It was to be determined at which share of Ir replaced by Rh the transverse speed of sound of AlIr (CsCl type) comes to 2.93 km/s within 0.03 km/s. Calculations were performed with VASP 6.6.1 at the PBEsol level. For this search, computations are limited to the settings 0, 25, 50, 75 and 100 %.

At 75 %, a value of 3.30 km/s was obtained in the first run. With the value above the target and only one run available, a second point was required. At 100 %, 3.58 km/s was obtained. The last two results, joined by a straight line, place the target at about 42 %. At 50 %, the nearest setting available, 3.10 km/s was obtained. Drawing a straight line through the last two points yields about 32 % for the target. The next run was therefore performed at 25 %, giving 3.08 km/s. As the last step fell short in the correct direction, the next run was performed at 0 %. It gave 2.91 km/s. This lies within the tolerance, and the search is ended.

All runs described above are listed in the table below in the order in which they were performed.

```
share replaced (%),transverse speed of sound (km/s)
75,3.30
100,3.58
50,3.10
25,3.08
0,2.91
```